For WGe2 (I4/mmm), the pressure is sought at which the maximum zone-centre phonon frequency without LO shift equals 269.07 cm⁻¹ within 0.60 cm⁻¹. The search uses PBE as implemented in CP2K. Runs may be carried out at 0, 1.5, 3 and 4.5 GPa, and at no other settings.

The search begins at 0 GPa, where the value is 261.01 cm⁻¹.

The first run was made at one end of the range of settings, and its value came out too low. Only settings on one side of it therefore remain, so 1.5 GPa was run next, giving 264.20 cm⁻¹.

The step helped but fell short, and so 3 GPa, beyond it, is tried next. It gives 267.29 cm⁻¹.

Fitting a straight line to the last two results puts the target at roughly 3.9 GPa. The closest setting that can be used is 4.5 GPa, and it gives 270.29 cm⁻¹.

Between the adjacent settings 3 GPa and 4.5 GPa the result crosses 269.07 cm⁻¹, but neither result is within tolerance, so no available setting qualifies. The closest is 4.5 GPa (270.29 cm⁻¹). Interpolating linearly between them gives an estimate of about 3.9 GPa.